## Selecting from crystals that contain vanadium by Young's modulus

This section searches 9 crystals that contain vanadium for a Young's modulus of 162 GPa, within 10 GPa. Each candidate is calculated in turn with SevenNet-l3i5 in SevenNet 0.13.0.

The formation energy of each candidate is known from earlier calculations. The table lists these values.

| candidate | structure | formation energy (eV/atom) |
|---|---|---|
| Zr2V2C3N | R-3m | −0.69 |
| V2CoNiSiGe | I2_12_12_1 | −0.35 |
| HfVNiPt5Si8 | Pm | −0.62 |
| VMn3N | Pm-3m | −0.24 |
| HfVCN | R3m | −1.08 |
| TaV3B4 | P-1 | −0.80 |
| TiV3Co3PdSi4 | Pm | −0.64 |
| HfNb2V2N5 | I4mm | −1.10 |
| VFeNi3Pd3 | P-4m2 | −0.10 |

Within crystals that contain vanadium, the Young's modulus is mostly lower where the formation energy is higher. This rule from earlier results directs the search.

Candidate 1 is VMn3N, with a Young's modulus of 261 GPa. This is above the target. The next crystal is VFeNi3Pd3, whose formation energy of −0.10 eV/atom is higher. It gives 163 GPa. This value is close enough to the target. No further crystal is checked.